For InP (wurtzite), I searched for the thickness of a film with (10-10) faces that gives a surface energy of 0.402 J/m², within 0.005 J/m². The runs used PBE in Quantum ESPRESSO. The runs are limited to 3.6, 7.3, 10.9 and 14.6 Å.

At 10.9 Å, the first result is 0.510 J/m². The value is above the target. With a single run the direction is unclear, so I tried 7.3 Å. That gives 0.494 J/m². The direction was right, the distance too short. The next run, at 3.6 Å, gives 0.404 J/m². This is close enough to 0.402 J/m². The search ends after three runs.